**Finding the biaxial strain in the (111) plane that gives MgZnAl4O8 (F-43m) a target mean nearest-neighbour distance**

For MgZnAl4O8 (F-43m), which biaxial strain in the (111) plane brings the mean nearest-neighbour distance to 1.895 Å, within 0.002 Å? Each trial is a rigid-ion Morse calculation in LAMMPS 22 Jul 2025. The available settings are -2, -1, 0, +1 and +2 %. There are no runs at any other setting.

We start at 0 %. That gives 1.915 Å. We know that stretching a crystal usually moves its atoms apart. With the current value too high, that points to -1 %, and the run there gives 1.905 Å. Draw a straight line through the last two points: it hits the target near -2.0 %. We take -2 %, the closest setting, and get 1.895 Å. That is within the tolerance, so the search stops here.